Our task is to find a crystal. It should have a bulk modulus of 68 GPa, within 5 GPa. The candidates are 12 crystals of four elements, and we calculate them one by one with PBEsol in VASP 6.6.1.

The next table shows one known value per candidate. It is the formation energy, taken from earlier calculations.

| candidate | formation energy (eV/atom) |
|---|---|
| HfBN2Cl (I-4m2) | -1.26 |
| Al2CuAuSe4 (I-4) | -0.52 |
| Al2GaSb2P (Imm2) | -0.20 |
| BeCd2HgTe4 (Pmm2) | -0.28 |
| Rb2CaZnF6 (P4/mmm) | -3.00 |
| Sr2NiCuAs2 (P-6m2) | -0.80 |
| Sr2CaMoO6 (Fm-3m) | -2.73 |
| BeAg2GeS4 (I-42m) | -0.41 |
| Rb2NbSbO6 (Fm-3m) | -2.09 |
| SrCaSn2O6 (P4/mmm) | -2.25 |
| ScAl2GaO6 (P-3m1) | -2.93 |
| NaTi2BiO6 (P4/mmm) | -2.49 |

The formation energy is a good guide here. For crystals of four elements, earlier results show that a higher formation energy mostly means a lower bulk modulus. We choose candidates with this in mind. The search starts at NaTi2BiO6. There the bulk modulus is 190 GPa. This result is too high. So we pick a crystal with a higher formation energy. We choose Al2GaSb2P, whose formation energy is -0.20 eV/atom. It gives 61 GPa. By a straight line through the last two points, the target lies near -0.32 eV/atom in formation energy. BeCd2HgTe4 (-0.28 eV/atom) is nearest and gives 45 GPa. Here the rule of thumb fails. BeCd2HgTe4 moved us away from the target. The formation energy does not explain everything. We continue. To raise the result, a candidate with a lower formation energy is selected, namely Sr2NiCuAs2 (-0.80 eV/atom). It yields 70 GPa. This crystal is the one we wanted. The search ends after four runs.